The question here is at which biaxial strain in the (001) plane the band gap of Nb2MoO8 (Cmm2) reaches 1.67 eV, within 0.01 eV. It is answered with SCAN calculations in VASP 6.6.1. The crystal structures used here had been relaxed beforehand with HSE06. For this question the available runs cover 0, +1, +2 and +3 % only.

The first run, at 0 %, gives 1.73 eV.
Too high at the extreme setting, so the next run moves inward. At +1 % the result is 1.67 eV.
With this the result falls inside the tolerance, so no further runs are needed.